The aim is to find which of 10 crystals that contain arsenic has a transverse speed of sound of 3.59 km/s, within 0.07 km/s. The transverse speed of sound is calculated for one candidate at a time with PBE in VASP. For each candidate, the volume per atom from earlier calculations is given below.

<table>
<tr><th>candidate</th><th>volume per atom (Å³)</th></tr>
<tr><td>AlBAs2 (P3m1)</td><td>18.646</td></tr>
<tr><td>AlGaSbAs (Cm)</td><td>26.695</td></tr>
<tr><td>In3AsP2 (P3m1)</td><td>27.491</td></tr>
<tr><td>Al4As3P (Amm2)</td><td>22.836</td></tr>
<tr><td>In5As2P3 (I-4m2)</td><td>27.684</td></tr>
<tr><td>Al3Ga3Sb3AsP2 (P31m)</td><td>25.590</td></tr>
<tr><td>Na4Ag2SbAs (Amm2)</td><td>25.142</td></tr>
<tr><td>MgHfAs2 (I-42d)</td><td>27.955</td></tr>
<tr><td>GaInAsP (I2_12_12_1)</td><td>24.992</td></tr>
<tr><td>Al3SbAsP (Cm)</td><td>24.695</td></tr>
</table>

The candidates are crystals that contain arsenic. For such crystals that contain arsenic, earlier results link a larger volume per atom with a lower transverse speed of sound in most cases. The choice relies on this link. The first candidate is Na4Ag2SbAs, with a transverse speed of sound of 1.87 km/s. The result is too low, so the next candidate has a smaller volume per atom: Al4As3P, at 22.836 Å³. It gives 3.55 km/s. This crystal is the one that was looked for, and the search ends here.